## Selecting a crystal from crystals of space group I-43d by its density

The task is to find, among 9 crystals of space group I-43d, a crystal with a density of 6.835 g/cm³ to within 0.100 g/cm³. Each candidate is calculated in turn with PBEsol in VASP. The mean atomic mass is already known for every candidate and is listed in the table below.

```
candidate  mean atomic mass (u)
Ge3N4                     39.13
La4As3                   111.49
La4Bi3                   168.94
La3Pt3As4                130.17
In                       114.82
Si3Bi4O12                 58.53
Si3N4                     20.04
La4Sb3                   131.56
Ba4Sb3                   130.66
```

Among crystals of space group I-43d, a higher mean atomic mass has mostly gone with a higher density in earlier results, which helped direct the search. For the first candidate, In, the calculation gives 7.406 g/cm³. To bring the result down, we choose a crystal with a lower mean atomic mass, La4As3 at 111.49 u, which gives 6.914 g/cm³. This crystal therefore meets the target of 6.835 g/cm³, which completes the search after two runs.